The task: find the biaxial strain in the (100) plane at which Ba3Al2Si2 (Immm) has a density of 3.80 g/cm³, give or take 0.02 g/cm³. Calculations with r2SCAN, run in GPAW, will answer it. In this tutorial, the only settings we can run are -3, -1.5, 0, +1.5 and +3 %.

Starting at 0 %, the result is 3.89 g/cm³. So far the value is too high. Since stretching a crystal usually lowers its density, the next setting should lie on the side this points to, so we try +1.5 %. It gives 3.80 g/cm³. Here the result matches the target of 3.80 g/cm³ within the tolerance, and the search ends.